**Biaxial strain in the (0001) plane and the volume per atom of MnCO3 (R-3c)**

The aim is to find the biaxial strain in the (0001) plane at which the volume per atom of MnCO3 (R-3c) reaches 10.322 Å³, within 0.010 Å³. Calculations with PBE in VASP are used to answer this. Because the runs were restricted to -3, -2, -1 and 0 %, intermediate settings are not considered here.

The first run, at 0 %, gives 10.507 Å³. Given that stretching a crystal usually gives it more volume, and that the present value is too high, the setting -2 % follows. Its result is 10.322 Å³. This lies within the tolerance, and the search ends.